**Finding the thickness of a film with (100) faces that gives Si2C (Imm2) a chosen surface energy**

Which thickness of a film with (100) faces gives Si2C (Imm2) a surface energy of 1.456 J/m² within 0.020 J/m²? Runs with PBE in GPAW answer this. Of all settings, only 4.8, 6.4, 8 and 9.7 Å can be used for runs.

At 8 Å: 1.560 J/m². The value is too high, and the direction is not yet known. A second run at 6.4 Å gives 1.562 J/m². That step moved away from the target. At 9.7 Å, on the other side, the result is 1.465 J/m². The search is complete after three runs, as this result lies within tolerance.

Each run above, listed in sequence:

| thickness (Å) | surface energy (J/m²) |
|---|---|
| 8 | 1.560 |
| 6.4 | 1.562 |
| 9.7 | 1.465 |